**A screen of crystals with the wurtzite structure for a chosen transverse speed of sound**

The task is to find, among 13 crystals with the wurtzite structure, a crystal with a transverse speed of sound of 7.75 km/s, within 0.20 km/s. Each candidate is calculated in turn with PBE in GPAW 26.7.0.

The table below gives the known mean atomic mass of each candidate.

| candidate | mean atomic mass (u) |
|---|---|
| AlAs | 51 |
| SiC | 20 |
| SnC | 65 |
| WN | 99 |
| AlSb | 74 |
| ZnO | 41 |
| InSb | 118 |
| SiGe | 50 |
| GaSb | 96 |
| AlN | 20 |
| CuI | 95 |
| CuBr | 72 |
| BSb | 66 |

Earlier results for crystals with the wurtzite structure show that those with a higher mean atomic mass mostly have a lower transverse speed of sound. We use this to guide the choice.

First up is WN. Its transverse speed of sound is 2.29 km/s.

Since the result is below the target, we pick a crystal with a lower mean atomic mass, namely SiC (20 u). It gives 7.62 km/s.

That lies close enough to 7.75 km/s, so this is the crystal the search was meant to find.